Searching crystals of three elements for a chosen minimum direct gap

To find which of 11 crystals of three elements reaches a minimum direct gap of 2.079 eV, to within 0.100 eV, the candidates go through PBEsol+D3(BJ) calculations in SIESTA 5.4.2 one at a time. Before these calculations, the crystal structures were relaxed with HSE06. We already have the mean atomic mass of each crystal, as listed here.

```
candidate  structure  mean atomic mass (u)
GeSiC2          P3m1                 31.18
AlB2N3         P-4m2                 15.10
InCuTe2        I-42d                108.39
Sr5TeSe4        I4/m                 88.16
Si3Sn3N8          Pm                 39.46
ZnSiAs2        I-42d                 60.83
KTlO            C2/m                 86.49
Mg2SbN3       Cmc2_1                 35.40
ZnSnO3           R3c                 46.42
LaAlO3          R-3c                 42.78
In4AsP3          R3m                 78.39
```

Within crystals of three elements, earlier results link a higher mean atomic mass to a smaller minimum direct gap in most cases. That link steers the choice. First up is GeSiC2, which gives 3.177 eV. Since the result is too high, the search turns to ZnSiAs2, whose mean atomic mass is higher at 60.83 u. Its result is 1.194 eV. A straight line through the last two results puts the target at a mean atomic mass of about 47.60 u. Of the crystals left, ZnSnO3 comes nearest, at 46.42 u, and gives 1.362 eV. Since the result is too low, the search turns to Mg2SbN3, whose mean atomic mass is lower at 35.40 u. Its result is 1.648 eV. With a target of 2.079 eV, the search comes up empty. Judging by the results and the rule that shaped the search, a suitable crystal would need a mean atomic mass between 31.18 u and 35.40 u. Among the candidates not yet tried, none lies in that band. The nearest result remains that of Mg2SbN3, at 1.648 eV.